One candidate at a time, the band gap is calculated with PBE in GPAW until one of 16 crystals that contain oxygen gives 1.776 eV within 0.100 eV. Candidates and their formation energy from prior calculations:

```
candidate            formation energy (eV/atom)
CaSnO3 (I4/mcm)                          −2.170
BaTi2PbO6 (Amm2)                         −2.671
Sn2O3 (P2_1/c)                           −1.412
Ca2LaTaO6 (I4/m)                         −2.964
Ba3Zr2HfO9 (P-3m1)                       −3.295
ZrTi2Pb3O9 (P4mm)                        −2.345
LuScAl2O6 (P3m1)                         −3.019
BaPdO2 (P4/mmm)                          −1.507
NbFePb2O6 (P4/mmm)                       −1.674
ScAlCO (P6_3mc)                          −1.738
Ca6SiGeO2 (Imm2)                         −1.504
LaCuO2 (R-3m)                            −2.293
BaNaZrBiO6 (P4/nmm)                      −2.187
MnZnO2 (Pmc2_1)                          −1.306
TiO2 (Pbca)                              −3.013
CaZnFe4O8 (R3m)                          −1.448
```

Guide for the search: in crystals that contain oxygen, earlier results pair a higher formation energy mostly with a smaller band gap.

1. The first candidate, BaPdO2, gives 0.000 eV.
2. Being below the target, this result points to a crystal with a lower formation energy. ZrTi2Pb3O9, whose formation energy is −2.345 eV/atom, gives 1.839 eV.

This crystal meets the target within tolerance, found after two runs. End of search.